In this example we have 11 crystals of four elements and want to find one whose formation energy is -3.05 eV/atom, within 0.10 eV/atom. The formation energy is calculated for one candidate at a time, using r2SCAN in VASP. The mean nearest-neighbour distance of each candidate is already known from earlier calculations, and the table below lists it.

| candidate | structure | mean nearest-neighbour distance (Å) |
|---|---|---|
| Ti4Ni3IrSi4 | Pm | 2.41 |
| SrCaCd4As4 | C2/m | 2.79 |
| Ba3Ti2PbO9 | Cmmm | 2.15 |
| Al3InSb3N | R3m | 2.28 |
| HfTiSi2Ge2 | F222 | 2.62 |
| LaNbSi2O8 | I-4m2 | 1.74 |
| HfTaNb2C4 | Cmmm | 2.24 |
| Al6Sb2As3P | Pm | 2.47 |
| NbCrSiC | Pmm2 | 2.22 |
| AlSb2As2N | I-4m2 | 2.37 |
| CaLi2Ta2O7 | I4/mmm | 2.03 |

For crystals of four elements, earlier results suggest that a larger mean nearest-neighbour distance usually goes together with a higher formation energy. This gives us a useful hint about which candidate to try next.

1. To get started, we calculate Al3InSb3N and obtain -0.18 eV/atom.
2. To bring the value down toward the target, we pick a crystal with a smaller mean nearest-neighbour distance, namely LaNbSi2O8 with 1.74 Å. It yields -3.07 eV/atom.

Since this result falls within the tolerance, we have found the crystal that matches -3.05 eV/atom, after two runs.